**Searching crystals of space group P2_1 for a given degree of spin polarisation near the Fermi level**

Among 8 crystals of space group P2_1, I look for one with a degree of spin polarisation near the Fermi level of 17.34 %, allowing 2.00 % either way. Each candidate is calculated separately with r2SCAN in the unnamed plane-wave code. For the structures themselves I relied on a prior relaxation with PBE. For every candidate I already know the mean atomic mass, as the following table shows.

\begin{tabular}{lr}
\hline
candidate & mean atomic mass (u) \\
\hline
MnCrAlSb & 64 \\
Mn2AlSb & 65 \\
InCo2Sb & 89 \\
CrCoSi2 & 42 \\
Mn2AlAs & 53 \\
CrAlCuSb & 66 \\
MnFeGe2 & 64 \\
Mn2SiGe & 53 \\
\hline
\end{tabular}

Within crystals of space group P2_1, the earlier data show that a higher mean atomic mass usually means a lower degree of spin polarisation near the Fermi level. This guides which crystal I look at next. For MnCrAlSb, the first crystal I calculate, the result is 67.85 %. Too high, so the next candidate should have a higher mean atomic mass. I pick CrAlCuSb, with 66 u, which gives 15.64 %. This candidate is the one I wanted, found after two runs.